From 9 crystals of space group I4_1/amd, a crystal is to be identified whose volume per atom is 16.56 Å³, within 0.30 Å³. The volume per atom is obtained one candidate at a time from PET-OMAD-S calculations in UPET 0.3.1. Already known for all candidates is the mean atomic mass, listed in the table below.

<table>
<tr><th>candidate</th><th>mean atomic mass (u)</th></tr>
<tr><td>YVO4</td><td>34.0</td></tr>
<tr><td>NbAl</td><td>59.9</td></tr>
<tr><td>CrB</td><td>31.4</td></tr>
<tr><td>BaCu2O2</td><td>59.3</td></tr>
<tr><td>LuTaO4</td><td>70.0</td></tr>
<tr><td>TiTaC2</td><td>63.2</td></tr>
<tr><td>InPO4</td><td>35.0</td></tr>
<tr><td>As2Se</td><td>76.3</td></tr>
<tr><td>LiNiO2</td><td>24.4</td></tr>
</table>

Among crystals of space group I4_1/amd, a higher mean atomic mass has in earlier results mostly gone with a larger volume per atom, and the search is guided accordingly.

The first candidate is InPO4, whose volume per atom comes out as 11.08 Å³. Since the value is too low, a candidate with a higher mean atomic mass is chosen, namely NbAl (59.9 u). The calculation gives 16.54 Å³. This lies within the tolerance, and the crystal is accordingly the one sought.